This memo tracks a search through 12 crystals of space group P3m1 for a formation energy of -1.4060 eV/atom, within 0.0600 eV/atom. Each candidate is run separately with MS-B86bl in VASP.

Earlier calculations give the following volume per atom for each candidate.

| candidate | volume per atom (Å³) |
|---|---|
| AlIn3As3N | 24.1 |
| ZnHgSeS | 24.8 |
| SiSn | 27.6 |
| In6SbP5 | 27.6 |
| MgHg2O3 | 15.9 |
| AlIn3Sb3N | 28.9 |
| CdHgSeS | 28.0 |
| MgCd2O3 | 15.3 |
| AlIn3P3N | 22.1 |
| MgZn2O3 | 12.3 |
| SiGe | 21.4 |
| SiC | 10.5 |

For crystals of space group P3m1, earlier results point to a trend: the volume per atom and the formation energy mostly rise together. So a larger volume per atom suggests a higher formation energy, and we pick accordingly.

The first candidate is SiGe, and its formation energy comes out at 0.0337 eV/atom. Above target, so on to MgZn2O3, where the volume per atom is smaller (12.3 Å³). It gives -1.6985 eV/atom. From the last two runs, a linear estimate suggests a volume per atom near 13.8 Å³. MgCd2O3 is closest among the rest at 15.3 Å³, and it comes out at -1.3792 eV/atom. This is the crystal we were looking for, so the search stops after three runs.